At which thickness of a film with (0001) faces does the minimum direct gap of MgGeO3 (R-3) come to 3.341 eV, within 0.030 eV? We answer this with calculations using PBE+rVV10L in VASP 6.6.1. The crystal structures stem from an earlier relaxation with PBEsol. Runs are possible only at 4.6, 9.2, 13.8 and 18.3 Å, and the search therefore stays within this set.

We start at 9.2 Å and obtain 3.875 eV.

Too high. A single run gives no direction, so we add a run at 4.6 Å, which yields 3.327 eV. The result meets the target of 3.341 eV within the tolerance, so the search stops here.